Finding the pressure that gives MnS (rock salt) a set density of states near the Fermi level

Target: a density of states near the Fermi level of 0.565 states/eV per atom for MnS (rock salt), within 0.008 states/eV per atom. Calculations with PBE in VASP search over pressure. Runs can be made at 0, 3, 6 and 12 GPa and at no other settings.

The search starts at 6 GPa and gets 0.603 states/eV per atom. This is above the target. To find the direction, a second run follows at 0 GPa, giving 0.526 states/eV per atom. On a straight line through the last two points, the target lies at about 3.0 GPa. A run at the nearest setting, 3 GPa, gives 0.570 states/eV per atom. That meets the target of 0.565 states/eV per atom within tolerance. The search stops here, after three runs.

All runs, in the order made:

```
pressure (GPa)	DOS within 0.2 eV of the Fermi level (states/eV per atom)
6	0.603
0	0.526
3	0.570
```